This section describes a search among 11 films that contain scandium for an electron affinity of 3.33 eV (tolerance 0.08 eV). Candidates were calculated sequentially with PBE in Quantum ESPRESSO 7.5. All calculations used structures that had been relaxed beforehand with PBEsol. The following table lists, for each candidate, the band gap established in earlier calculations.

\begin{tabular}{lrrr}
\hline
candidate & crystal structure & film & band gap (eV) \\
\hline
YSc2N3(110) & I4/mmm & 4.6 Å & 0.37 \\
ScAl2N3(10-10) & – & 8 Å, Sc at the surface & 1.64 \\
Sc3AlInN5(110) & I4mm & 8.9 Å & 0.86 \\
YScAlN3(11-20) & P3m1 & 9.5 Å & 0.98 \\
YSc4N5(110) & C2/m & 9.1 Å & 0.62 \\
ScN(001) & rock salt & 6.7 Å & 0.15 \\
Sc4Ga3Bi2N9(10-10) & – & 8 Å, Bi at the surface & 0.16 \\
Sc2GeTe3Se(010) & Imm2 & 8.7 Å & 0.28 \\
Sc2AlN3(100) & C2/m & 13.8 Å & 0.64 \\
Sc2O3(0001) & P-3m1 & 5.6 Å & 3.97 \\
ScGa3O6(0001) & – & 9 Å, Sc at the surface & 2.45 \\
\hline
\end{tabular}

The choice of the next candidate draws on earlier results for films that contain scandium, in which a larger band gap was mostly accompanied by a smaller electron affinity.

We began with ScGa3O6(0001), obtaining an electron affinity of 1.39 eV. The value lies below the target. The next candidate, ScN(001), has a smaller band gap of 0.15 eV and yields 3.32 eV. This crystal is therefore the one sought, and the search ends here.